We ask at which strain along [111] under uniaxial stress the minimum direct gap of KTaO3 (cubic perovskite) reaches 2.551 eV within 0.010 eV, and answer this with PBE calculations in SIESTA. We compute this quantity only at -4.5, -3, -1.5 and 0 %.

At 0 %, the calculation yields 2.724 eV.

The search starts at one end of the range, where the value turns out too high. The remaining settings all lie on one side, and the run with -3 % returns 2.554 eV. This run satisfies the tolerance and completes the search.